We sought, among 15 crystals of four elements, a crystal with a band gap of 1.85 eV, within 0.10 eV. The band gap was calculated for one candidate at a time with PBE0@PBE in GPAW 26.7.0. All calculations used structures that had been relaxed beforehand with rev-vdW-DF2.

The table below lists the candidates together with their mean atomic mass, which is known in advance.

| candidate | mean atomic mass (u) |
|---|---|
| WSiAs2O8 (Pm) | 40.8 |
| Ge3SnSe3S (Pm) | 75.7 |
| WSiBi2O8 (Pm) | 63.2 |
| GeBiSbS4 (Cm) | 75.9 |
| Ge7SnSe6S2 (Pm) | 72.8 |
| Mg2CdSnO4 (P4mm) | 43.0 |
| HgWTeO6 (P-42_1m) | 67.6 |
| Ge6Sn2Se7S (Cm) | 78.6 |
| AlInBN3 (Cmcm) | 32.4 |
| Ge3SnSe2S2 (Pm) | 69.8 |
| WSiP2O8 (Pm) | 33.5 |
| WMoTe3S (Pmc2_1) | 115.8 |
| Sn3Pb5TeSe7 (Pm) | 129.5 |
| WSiSb2O8 (Pm) | 48.6 |
| AlInAsCl (R3m) | 63.0 |

Among crystals of four elements, a higher mean atomic mass has in earlier results mostly gone with a smaller band gap. The selection of candidates was guided accordingly.

The first candidate is Sn3Pb5TeSe7, for which the band gap comes out at 0.68 eV. Being below the target, this result points to a lower mean atomic mass. WMoTe3S, with 115.8 u, was therefore calculated next and gives 1.66 eV. The value lies below the target. The next candidate, Ge6Sn2Se7S, has a lower mean atomic mass of 78.6 u and yields 1.64 eV. For Ge6Sn2Se7S, the value departs from the target instead of approaching it. The mean atomic mass alone therefore does not account for the trend. Since the result is too low, a candidate with a lower mean atomic mass was selected, namely Ge7SnSe6S2 (72.8 u), which gives 1.63 eV. Contrary to the expected trend, Ge7SnSe6S2 moves the result away from the target, so the mean atomic mass cannot be the sole guide. Since the result is too low, a candidate with a lower mean atomic mass was selected, namely HgWTeO6 (67.6 u), which gives 4.64 eV. As the result exceeds the target, we turned to Ge3SnSe2S2, whose mean atomic mass is higher (69.8 u). The calculated value is 1.84 eV. Its value matches the target of 1.85 eV within the tolerance, so this is the crystal being looked for.